Which of 13 crystals that contain arsenic has a band gap of 2.2 eV, within 0.1 eV? The band gap is calculated for one candidate at a time with HSE06 in VASP. Relaxation of the crystal structures had been carried out earlier, with PBEsol. For all candidates, the mean atomic mass is known in advance, as given in the following table.

| candidate | mean atomic mass (u) |
|---|---|
| Al2Ga2Sb3As (Cm) | 79.20 |
| ZnSn5BiAsP2 (Amm2) | 100.48 |
| Ga4SbAs2P (I-42m) | 72.68 |
| CaBe2As2 (P-3m1) | 41.59 |
| MgVAsO6 (Cm) | 27.35 |
| Ga2BAs3 (P3m1) | 62.50 |
| Al2AsP (I-42d) | 39.96 |
| ZnAlAsS (R3m) | 49.84 |
| Ga2In4Sb3As3 (P3m1) | 99.06 |
| CaMnAsF (P4/nmm) | 47.23 |
| Al2SbAs (P-4m2) | 62.66 |
| Si2As2O (Cmc2_1) | 44.40 |
| Sr2Mg3As2O2 (I4/mmm) | 47.78 |

In crystals that contain arsenic, as earlier results show, those with a higher mean atomic mass mostly have a smaller band gap. The search is directed accordingly.

For CaMnAsF, the first candidate, the band gap comes out as 1.5 eV. Because this is too low, the search moves to MgVAsO6, a crystal with a lower mean atomic mass of 27.35 u. Its result is 3.9 eV. The last two results define a straight line that reaches the target at a mean atomic mass of about 41.43 u. The nearest candidate still available is CaBe2As2, with 41.59 u, and its result is 1.3 eV. From the last two results, a linear estimate suggests a mean atomic mass of about 36.66 u. We therefore calculate Al2AsP, whose mean atomic mass of 39.96 u is the closest left, and obtain 2.2 eV. This crystal matches the target of 2.2 eV within the tolerance and is the one that was looked for.